The aim here is to find the biaxial strain in the (010) plane at which the in-plane stress of WMo3S8 (Pmm2) reaches 4.4 GPa within 0.6 GPa, using PET-OMat-S+D3(BJ) calculations in UPET. Runs are available at -2.4, -1.2, +1.2 and +2.4 % and at no other settings, which means the setting in question can only be one of these.

The first run, at -2.4 %, gives -6.5 GPa. It is known that more stretching needs more tensile stress. With the current value too low, this pointed the search toward -1.2 %, and the run there gave -3.2 GPa. Drawing a straight line through the two most recent points puts the target at roughly +1.6 %, and the run at +1.2 %, the nearest available setting, yields 3.2 GPa. The change went the right way but fell short, and a run further along, at +2.4 %, yields 6.1 GPa. The search ended without a setting inside the tolerance. Between the neighbouring settings +1.2 % and +2.4 %, the results bracket 4.4 GPa, yet both miss it by too much. The closest is +1.2 % with 3.2 GPa, while linear interpolation places the target near +1.7 %.

Each run mentioned above appears in the table that follows, listed in the sequence in which it was made.

| strain (%) | in-plane stress (GPa) |
|---|---|
| -2.4 | -6.5 |
| -1.2 | -3.2 |
| 1.2 | 3.2 |
| 2.4 | 6.1 |